Screening of crystals that contain sodium for a target maximum zone-centre phonon frequency without LO shift

The question addressed is which of 14 crystals that contain sodium has a maximum zone-centre phonon frequency without LO shift of 324.26 cm⁻¹, within 30.00 cm⁻¹. The maximum zone-centre phonon frequency without LO shift is calculated one candidate at a time with PBEsol in VASP.

Earlier calculations provide the mean nearest-neighbour distance of every candidate, as shown below.

<table>
<tr><th>candidate</th><th>mean nearest-neighbour distance (Å)</th></tr>
<tr><td>NaLaSe2 (R-3m)</td><td>3.00</td></tr>
<tr><td>Na2NbSbO6 (P4/mmm)</td><td>2.13</td></tr>
<tr><td>NaSbO3 (R-3)</td><td>2.06</td></tr>
<tr><td>NaHgP (P4/nmm)</td><td>2.79</td></tr>
<tr><td>Na2Mg2CS (P4mm)</td><td>2.44</td></tr>
<tr><td>Na4Mg2SeS3 (Fmm2)</td><td>2.64</td></tr>
<tr><td>NaPbO2 (P4/mmm)</td><td>2.27</td></tr>
<tr><td>Na2Li2SeO (R3m)</td><td>2.30</td></tr>
<tr><td>NaO (P-62m)</td><td>1.94</td></tr>
<tr><td>Cs2NaScBr6 (Fm-3m)</td><td>2.90</td></tr>
<tr><td>NaBi (P4/mmm)</td><td>3.40</td></tr>
<tr><td>BaNa2S2 (P-3m1)</td><td>2.87</td></tr>
<tr><td>Na2Li2SO (R-3m)</td><td>2.36</td></tr>
<tr><td>NaCuSnN2 (P-4m2)</td><td>2.24</td></tr>
</table>

For crystals that contain sodium, it is known from earlier results that a larger mean nearest-neighbour distance mostly goes with a lower maximum zone-centre phonon frequency without LO shift. Candidates are chosen with this in mind.

A first calculation was made for Na2Mg2CS, giving 498.18 cm⁻¹. The last result lies above the target, which points to a crystal with a larger mean nearest-neighbour distance. NaHgP, at 2.79 Å, produces 264.42 cm⁻¹. According to a straight line through the last two results, a mean nearest-neighbour distance of about 2.70 Å is needed. The nearest remaining candidate, Na4Mg2SeS3 (2.64 Å), gave 327.12 cm⁻¹. With this result, the crystal sought is identified, and the search is stopped.